Screening lanthanum-doped crystals for a given change in volume per atom

The task is to find a change in volume per atom of -2.73 %, within 0.30 %, among 11 lanthanum-doped crystals. Candidates are calculated one at a time using PBEsol in VASP 6.6.1. Earlier calculations already provide the distance to the site's neighbours for every candidate, listed here.

| candidate | crystal structure | defect | mean distance to neighbours (Å) |
|---|---|---|---|
| BaSrSi4 | P2/m | La-doped, cell of 24 atoms | 3.14 |
| Sr5CdO6 | Pmmm | La-doped, cell of 24 atoms | 2.45 |
| YH3O3 | P6_3 | La-doped, cell of 28 atoms | 2.57 |
| BaMg2 | P6_3/mmc | La-doped, cell of 36 atoms | 3.77 |
| Sr2TiNbO6 | I4/m | La-doped, cell of 30 atoms | 2.77 |
| CaHF | half-Heusler | La-doped, cell of 24 atoms | 2.41 |
| BaTiO3 | Amm2 | La-doped, cell of 30 atoms | 2.74 |
| Ba2CaWO6 | I4/m | La-doped, cell of 30 atoms | 2.90 |
| LuH3O3 | P6_3 | La-doped, cell of 28 atoms | 2.64 |
| ZrHf2TiO8 | I-4 | La-doped, cell of 48 atoms | 2.34 |
| Sr2TiReO6 | Fm-3m | La-doped, cell of 40 atoms | 2.74 |

Earlier results for lanthanum-doped crystals show that those with a larger distance to the site's neighbours mostly have a smaller change in volume per atom. This guides the choice of candidates.

1. We begin with La-doped Sr2TiReO6, which gives 0.09 %.
2. Since the value is above the target, we turn to La-doped BaSrSi4, with a larger distance to the site's neighbours of 3.14 Å. It returns -2.87 %.

This crystal falls within the tolerance and is therefore the match. The search took two runs.